The question for Ta3Al2W3 (R32) is at which share of Ta replaced by Nb its lattice parameter c reaches 8.7441 Å, within 0.0020 Å. We answer it with PET-OMAD-S calculations in UPET. Keep in mind that the calculations can only be done at 0, 33.3, 66.7 and 100 %.

First up is 0 %, giving 8.7526 Å.

Run one was already at the end of the range, and the value was too high. That leaves one direction to go, so the next run used 33.3 %. Result: 8.7470 Å.

The last step went the right way but not far enough, so we go further, to 100 %. It gives 8.7321 Å.

The target lies between the results at 33.3 % and 100 %, so the next run is at 66.7 %, in between. It gives 8.7394 Å.

The search ends without a match. 33.3 % and 66.7 % are neighbouring settings whose results bracket 8.7441 Å, yet both miss the tolerance. Best available: 33.3 %, with 8.7470 Å. Interpolating linearly between them gives about 46 %.

All of the runs mentioned so far are summarised below, in the sequence in which they were made.

```
share replaced (%)	c (Å)
0	8.7526
33.3	8.7470
100	8.7321
66.7	8.7394
```